We look for the biaxial strain in the (110) plane that brings the longitudinal speed of sound of GaSb (zinc blende) to 4.13 km/s, within 0.01 km/s, using PBEsol calculations in Quantum ESPRESSO. The accessible settings are limited to -0.75, 0, +0.75 and +1.5 %.

At 0 % the first run gives 4.08 km/s. The result falls short of the target. A second run, at -0.75 %, shows the direction and gives 4.14 km/s. This matches the target of 4.13 km/s within the tolerance, so the search ends after two runs. By interpolation, the setting for exactly 4.13 km/s is about -0.625 %.